**A target density among crystals of space group Cm**

Problem: which of 10 crystals of space group Cm has a density of 2.4 g/cm³, within 0.3 g/cm³? The density is calculated with PBEsol in the unnamed plane-wave code, one candidate at a time. For each candidate, the mean atomic mass is already available:

| candidate | mean atomic mass (u) |
|---|---|
| AlIn2BiAs2 | 102.57 |
| Zr4SiGe7 | 75.12 |
| B2AsP | 31.88 |
| Cr2WMo5N8 | 54.98 |
| Na3LiC2O6 | 16.33 |
| AlGaInAs3 | 72.72 |
| TaCrN2 | 65.24 |
| YSc2AlN4 | 32.73 |
| CaMg2ZnCd2S6 | 47.60 |
| HfTi2NbO8 | 41.26 |

In earlier results for crystals of space group Cm, the mean atomic mass and the density mostly rise together: a higher mean atomic mass, a higher density. This trend guides the search among the candidates.

The first candidate is CaMg2ZnCd2S6. Its density comes out at 3.3 g/cm³.

The last result is too high, so the next candidate has a lower mean atomic mass: HfTi2NbO8, with 41.26 u. It gives 5.3 g/cm³.

Against expectation, HfTi2NbO8 moved the result away from the target. The mean atomic mass alone does not determine the outcome. The search goes on. To lower the result, Na3LiC2O6 is taken next, with a lower mean atomic mass of 16.33 u. It gives 2.4 g/cm³.

The result is within the tolerance, so this is the crystal that was looked for.